The search covers 12 crystals that contain magnesium. The goal is a formation energy of −1.0536 eV/atom within 0.0700 eV/atom, calculated for each candidate in turn with SCAN in VASP. Earlier calculations give the volume per atom for every candidate. We collect these values in the following table.

\begin{tabular}{lr}
\hline
candidate & volume per atom (Å³) \\
\hline
Ca2MgSbN (P4/mmm) & 20.6 \\
NaMg14Ta (P-6m2) & 22.1 \\
Mg2BeCd2HgSe6 (Pm) & 25.7 \\
MgCo2S4 (spinel) & 16.5 \\
MgZn2CdO4 (Pm) & 13.4 \\
Mg6SbAs3 (R-3m) & 24.4 \\
MgZnTe2 (P-4m2) & 30.9 \\
MgTaO3 (cubic perovskite) & 12.4 \\
Mg2CdCu (Heusler) & 17.4 \\
Mg3SbAs (Cmme) & 25.8 \\
Ca2MgPN (P4/mmm) & 18.6 \\
Mg3Cd5Si4 (P-43m) & 21.2 \\
\hline
\end{tabular}

We pick candidates with a simple rule that holds for crystals that contain magnesium: a larger volume per atom usually comes with a higher formation energy.

1. The search begins with MgZn2CdO4. The calculation yields a formation energy of −1.8071 eV/atom.
2. To raise the value, you take Ca2MgPN, with a larger volume per atom (18.6 Å³), and obtain −1.1124 eV/atom.

That matches the target of −1.0536 eV/atom, and the search ends after two runs.